The biaxial strain in the (0001) plane is sought at which the in-plane stress of MgZnO2 (R3m) comes to 4.356 GPa (tolerance 0.400 GPa). Method: PET-MAD-S 1.6 in UPET. The search is restricted to the settings -1.6, -0.8, +0.8 and +1.6 %.

First, at +0.8 %, the result is 2.187 GPa.

The value is too low. Since more stretching needs more tensile stress, the next setting is +1.6 %, which gives 4.200 GPa. The result is close enough to 4.356 GPa, so the search is complete after two runs.